Pressure as a control on the volume per atom of Pd2GeBi (Cm)

Using PBE in VASP, we look for the pressure that brings the volume per atom of Pd2GeBi (Cm) to 19.00 Å³, within 0.06 Å³. The answer has to come from a fixed set of settings, because runs are possible only at 0, 2.5, 5 and 7.5 GPa.

The first run, at 5 GPa, gives 18.60 Å³.

The last value is too low, and pressure lowers the volume per atom. So we step to 2.5 GPa, where the calculation returns 18.99 Å³. We are now within the tolerance, so no further run is needed. The search takes two runs in total.